The volume per atom of RuMoN2 (R-3m) is to be brought to 9.66 Å³, within 0.01 Å³, by choosing the pressure. Calculations use r2SCAN in VASP. Only the settings 0, 2, 4, 6 and 8 GPa are available for calculation.

A first calculation at 0 GPa gives 9.88 Å³. The search has so far given a value that is too high. We used the fact that pressure lowers the volume per atom to choose the next setting. That setting is 2 GPa. The result is 9.83 Å³.

A linear estimate gives about 8.8 GPa. The nearest setting that can be used is 8 GPa. It gives 9.66 Å³. This is within the tolerance. The search is complete.